Goal: a mean nearest-neighbour distance of 2.53 Å (tolerance 0.01 Å) among 8 crystals of the Cu3Au type. Method: MEAM in LAMMPS, one candidate per run. The table below lists the mean atomic mass of each candidate, which was already known.

```
candidate  mean atomic mass (u)
CoPd3                     94.55
CoPt3                    161.04
Cu3Pd                     74.26
Co3Cu                     60.09
TiPd3                     91.78
Cu3Pt                     96.43
CoNi3                     58.75
Ni3Pd                     70.62
```

Among crystals of the Cu3Au type, earlier results indicate that a higher mean atomic mass usually comes with a larger mean nearest-neighbour distance. This tells me which candidate to try.

I began with CoPd3, whose mean nearest-neighbour distance I calculated as 2.68 Å.

The result is above the target. Next came CoNi3, with a lower mean atomic mass of 58.75 u, which gave 2.50 Å.

A straight line through the last two results puts the target at a mean atomic mass of about 64.72 u. Of the remaining candidates, Co3Cu comes nearest (60.09 u), and it gave 2.53 Å.

That matches the target of 2.53 Å within the tolerance, so this is the crystal I was after.